For MnBiSbTe4 (single layer), we search for the biaxial strain in its plane that gives a mean nearest-neighbour distance of 2.991 Å, within 0.002 Å, using PBE as implemented in VASP. We compute this quantity only at 0, +1.2, +2.4 and +3.6 %.

The search begins at 0 %, which yields 2.979 Å. The value so far is too low. Since stretching a crystal usually moves its atoms apart, the next run uses +2.4 %, which gives 3.004 Å. From a linear estimate, the target lies at about +1.2 %. The nearest setting we can use is +1.2 %, and it yields 2.992 Å. This result lies within the tolerance, and the search ends.